The question: which of 11 crystals that contain sulfur has a transverse speed of sound of 3.44 km/s, within 0.08 km/s? The transverse speed of sound is calculated with MACE-MPA-0 in MACE 0.3.16, for one candidate at a time. The table below gives the known mean atomic mass of each candidate.

| candidate | structure | mean atomic mass (u) |
|---|---|---|
| Cd2Hg2SeS3 | P3m1 | 100 |
| Cu2GePbSe2S2 | C2 | 79 |
| CoCuS2 | R-3m | 47 |
| In2S3 | R-3c | 65 |
| Al3InS6 | R3 | 39 |
| Zn4Te2SeS | R3m | 78 |
| MgFeS2O8 | C2/m | 23 |
| LiAlS2 | P3m1 | 25 |
| NaLiAl2S4 | C222_1 | 27 |
| GdAgS2 | R3m | 82 |
| GeSn2S3 | P-3m1 | 68 |

Earlier work on crystals that contain sulfur helps here. In those crystals, the transverse speed of sound mostly falls as the mean atomic mass rises. So we pick candidates accordingly.

1. First up is CoCuS2, with a result of 2.65 km/s.
2. This is below the target. Next comes MgFeS2O8, whose mean atomic mass is lower: 23 u. It gives 3.45 km/s.

That matches 3.44 km/s. The search ends after two runs.